At which biaxial strain in its plane does the ionisation energy of Pt4SnSe10 (single layer) come to 5.568 eV, to within 0.010 eV? This is answered here by PBEsol calculations using VASP. Calculations are available only at the settings 0, +1, +2 and +3 %.

A first calculation is made at +2 %, with the result 5.544 eV. As the result is too low and a single run does not indicate the direction, a second calculation is performed at 0 %, yielding 5.410 eV. The change moved the value away from the target. A run on the other side, at +3 %, gives 5.607 eV. A setting that meets the tolerance is not found. The target, 5.568 eV, is bracketed by the results for the neighbouring settings +2 % and +3 %. The closer of these is +2 %, which gives 5.544 eV. An estimate of about +2.4 % for the setting that would reach the target is obtained by linear interpolation.